The target for W2Te3S (single layer) is a minimum direct gap of 0.970 eV, within 0.020 eV. The setting to find is the biaxial strain in its plane, and LDA calculations in GPAW 26.7.0 are used for it. All structures had been relaxed with PBEsol before these calculations. Calculations can be done at -1.5, 0, +1.5 and +3 % and at no other setting.

The search begins at 0 %, with a result of 1.244 eV. That is too high. One run alone does not tell which way to go, so the next is at -1.5 %. It gives 1.296 eV. Since the last step led away from the target, the next run is at +1.5 %, on the opposite side. It gives 1.122 eV. Drawing a straight line through the last two results gives roughly +4.1 %. The nearest setting we can use is +3 %, and it gives 0.972 eV. Close enough to the target of 0.970 eV. The search ends after four runs.